At which biaxial strain in the (0001) plane does the in-plane stress of TaAs (WC type) come to 3.2 GPa, within 0.7 GPa? We answer this with calculations using optB88-vdW in CP2K 2026.2. The settings available for the runs were -3, -1.5, +1.5 and +3 %, and no others.

Starting with +3 %, we get 6.4 GPa. The value so far is too high. Since more stretching needs more tensile stress, the next setting should lie on the side that corrects this, so we try −1.5 %, which gives −3.6 GPa. A linear estimate from the last two runs puts the target near +1.6 %, so we run at +1.5 %, the closest setting available, and get 3.3 GPa. With this result inside the tolerance, we can stop the search.